# Finding the biaxial strain in the (001) plane that gives BaMnSb2 (I4/mmm) a chosen density

Below, the biaxial strain in the (001) plane is varied for BaMnSb2 (I4/mmm) until its density lies within 0.02 g/cm³ of 6.04 g/cm³. The calculations were done in MACE with MACE-MPA-0. Keep in mind that runs exist for -2.4, -1.2, 0, +1.2 and +2.4 % only.

We start at 0 %, which gives 5.88 g/cm³. Given that the value is too low and that stretching a crystal usually lowers its density, the appropriate next setting is −1.2 %. It yields 5.96 g/cm³. A straight line through the two latest points meets the target at roughly −2.4 %, so the next run is at the nearest available setting, −2.4 %. It yields 6.05 g/cm³. Since this is within the tolerance, the search is complete.

The table below lists every run described above, in the order in which it was made.

\begin{tabular}{lr}
\hline
strain (\%) & density (g/cm³) \\
\hline
0 & 5.88 \\
-1.2 & 5.96 \\
-2.4 & 6.05 \\
\hline
\end{tabular}